The question here is which strain along [100] under uniaxial stress brings the minimum direct gap of Ba2SrTi3O9 (Amm2) to 2.86 eV within 0.01 eV, and we address it with PBE in Quantum ESPRESSO 7.5. Runs were possible at -2.25, -1.5, -0.75 and 0 % and at no other settings, which limits the question to these points.

The search opens with a run at 0 %, which gives 2.72 eV. With the first run at a limit of the range and its value too low, the search could move in one direction only. It turned next to -0.75 %, and the result was 2.80 eV. Drawing a straight line through the last two results places the target near -1.31 %. The run at -1.5 %, the nearest possible setting, gives 2.83 eV. A straight line through the last two runs reaches the target at about -2.25 %. The nearest available setting is -2.25 %, which gives 2.86 eV. The result falls within the tolerance, which ends the search after four runs.